Which strain along [100] under uniaxial stress brings BiSbTe2Se (Imm2) to the desired volume per atom

For BiSbTe2Se (Imm2), the aim was to find the strain along [100] under uniaxial stress at which the volume per atom reaches 29.799 Å³, to within 0.006 Å³. The calculations were made with PET-OMAD-S in UPET 0.3.1. As it stands, we can compute results at 0, +0.75, +1.5 and +2.25 % and at no other settings.

At 0 %, the first calculation gave 29.746 Å³.

With the result too low, I relied on the fact that stretching a crystal usually gives it more volume. That points towards +1.5 %, which gave 29.832 Å³.

The last two runs, joined by a straight line, suggest about +0.92 %. At +0.75 %, the nearest setting available, the result was 29.799 Å³.

As this is within the tolerance, no further runs were needed. The search took three runs in total.